Among 8 crystals of space group P3_121, we look for one whose maximum zone-centre phonon frequency without LO shift lies within 10 cm⁻¹ of 165 cm⁻¹. The calculations use VASP 6.6.1 at the PBEsol level, one candidate at a time.

For all candidates, the mean atomic mass is available in advance:

```
candidate  mean atomic mass (u)
HgTe                     164.09
HgSe                     139.78
Se                        78.97
ZrO2                      41.07
CdF2                      50.14
ZnF2                      34.46
HgS                      116.33
SiS2                      30.74
```

Earlier results for crystals of space group P3_121 show that those with a higher mean atomic mass mostly have a lower maximum zone-centre phonon frequency without LO shift, and this guides the choice of the next candidate.

First, SiS2 is calculated, giving 534 cm⁻¹. The result lies above the target. We therefore move to a higher mean atomic mass and try HgS (116.33 u), which gives 224 cm⁻¹. Linear estimate for the mean atomic mass at the target: about 132.62 u. Nearest remaining candidate: HgSe, at 139.78 u, giving 210 cm⁻¹. Too high. The next choice is HgTe, whose mean atomic mass of 164.09 u is higher, and it yields 165 cm⁻¹. The result for HgTe, 165 cm⁻¹, lies close enough to 165 cm⁻¹, and the search ends after four runs.